We now ask at which strain along [010] under uniaxial stress the volume per atom of SrHgPBr (Pmm2) reaches 29.621 Å³, to within 0.060 Å³, and we answer this with calculations using PBE+D3(BJ) in VASP. Here the choice is limited: a run can be performed at -2, -1, 0, +1 and +2 %, and at no other setting.

The first run, at 0 %, gives 29.294 Å³. We know that stretching a crystal usually gives it more volume. With the current value too low, this points us toward +1 %, and the run there gives 29.587 Å³. That falls within the tolerance, so no further runs are needed, and the search is complete after two runs.